### Finding the pressure that gives Ru (hcp) a chosen product of resistivity and mean free path

The task here is to find the pressure that brings the product of resistivity and mean free path of Ru (hcp) to 4.465 ×10⁻¹⁶ Ω m², with a tolerance of 0.007 ×10⁻¹⁶ Ω m². The answer comes from calculations with PBEsol using VASP 6.6.1. Calculations are available only at the following settings: 0, 4, 8, 12 and 16 GPa.

The search begins at 0 GPa, where the result is 4.569 ×10⁻¹⁶ Ω m². Since the first run already sat at one end of the range of settings and its value was too high, the remaining candidates all lie on one side of it. Of these, 4 GPa comes next, and it gives 4.538 ×10⁻¹⁶ Ω m². A linear estimate from the last two runs puts the target at about 13.4 GPa. The nearest setting we can use is 12 GPa, and it gives 4.469 ×10⁻¹⁶ Ω m². That is close enough to 4.465 ×10⁻¹⁶ Ω m², and the search stops after three runs.

The table below lists all of these runs in the order in which they were made.

```json
[
  {"pressure (GPa)": 0, "resistivity × mean free path (×10⁻¹⁶ Ω m²)": 4.569},
  {"pressure (GPa)": 4, "resistivity × mean free path (×10⁻¹⁶ Ω m²)": 4.538},
  {"pressure (GPa)": 12, "resistivity × mean free path (×10⁻¹⁶ Ω m²)": 4.469}
]
```